# Search over thickness of a film with (11-20) faces for a chosen mean nearest-neighbour distance of CoCu (WC type)

The question is which thickness of a film with (11-20) faces brings the mean nearest-neighbour distance of CoCu (WC type) to 2.386 Å, within 0.002 Å. Each run uses PET-OMat-S in UPET. Available settings for runs: 3.7, 5, 6.2 and 7.5 Å, and none in between.

The first run, at 6.2 Å, gives 2.378 Å.
One run cannot tell which way raises the value. A run at 7.5 Å gives 2.385 Å.
That is close enough to 2.386 Å, within tolerance, so no further run is made.